# Control of the lattice parameter a of Sc3InN4 (I4/mmm) by the share of N replaced by C

Calculations with MACE-MPA-0+D3(BJ) in MACE locate the share of N replaced by C at which the lattice parameter a of Sc3InN4 (I4/mmm) comes to 4.5335 Å, accepting a deviation of 0.0010 Å. We compute this quantity only at 0, 6.25, 12.5 and 25 %.

At 0 %, the calculation yields 4.5121 Å. The search starts at one end of the range, where the value turns out too low. The remaining settings all lie on one side, and the run with 6.25 % returns 4.5190 Å. Drawing a straight line through the two latest results places the target at about 19.4 %. At the nearest setting, 25 %, we find 4.5331 Å. This run satisfies the tolerance and completes the search.